### A search through crystals of space group P4/nmm for a given effective hole mass

This search covers 9 crystals of space group P4/nmm. The goal is an effective hole mass of 0.7 mₑ, within 0.1 mₑ. Candidates are calculated one at a time with r2SCAN in VASP 6.6.1. We start from known values. The table shows the minimum direct gap of each candidate, taken from earlier calculations.

```
candidate    minimum direct gap (eV)
Pb2SeS                          0.64
LaCuSeO                         1.87
LaHS                            0.41
LaZnPO                          0.92
RbLiS                           3.53
Na2InH4BrO4                     3.93
LaCuTeO                         1.51
LaMnAsO                         1.26
LaCuSO                          1.96
```

Earlier data on crystals of space group P4/nmm help here. In these, the effective hole mass is mostly larger where the minimum direct gap is larger. This tells us which candidate to try.

1. First comes Pb2SeS. The calculated effective hole mass is 0.1 mₑ.
2. The result is below the target. The next candidate should have a larger minimum direct gap. We take LaCuSO, whose minimum direct gap is 1.96 eV. It gives 0.9 mₑ.
3. Draw a straight line through the last two points. It meets the target at a minimum direct gap of about 1.63 eV. We take LaCuTeO, with 1.51 eV, which gives 0.5 mₑ.
4. The last two results give a linear estimate. The target should lie at a minimum direct gap of about 1.73 eV. Among those left, LaCuSeO is closest at 1.87 eV. It yields 0.7 mₑ.

The tolerance is met. We have found the crystal we were looking for.